We sought the crystal among 9 crystals of space group Cm whose effective electron mass is 0.309 mₑ, within 0.010 mₑ. The effective electron mass was calculated for one candidate at a time with PBEsol in Quantum ESPRESSO. For each candidate, the band gap has been calculated previously. The values are collected below.

```
candidate,band gap (eV)
AlInB6N8,1.9
Mg6SbAs3,0.6
Al3SbAsP,0.8
InPN2O,2.3
Y2AlGa3N6,1.7
MgZnCd3Te5,1.0
ZnCd3Se4,0.6
Mg2ZnCd2O5,0.8
Al3Ga2InAs3P3,1.2
```

Earlier results for crystals of space group Cm show that those with a larger band gap mostly have a larger effective electron mass. This trend guides the choice of candidates.

We started with ZnCd3Se4, which gave 0.060 mₑ.

The last result fell short of the target. We therefore moved to a larger band gap and calculated Y2AlGa3N6 (1.7 eV), obtaining 0.286 mₑ.

A straight line through the last two results puts the target at a band gap of about 1.8 eV. Of the remaining candidates, AlInB6N8 comes nearest, at 1.9 eV, and it gave 0.611 mₑ.

After three runs, no candidate met the search criterion. The values obtained, together with the selection rule, place the band gap of the sought crystal between 1.7 eV and 1.9 eV. No remaining untested crystal has a band gap in that range. The nearest value, 0.286 mₑ, was obtained for Y2AlGa3N6.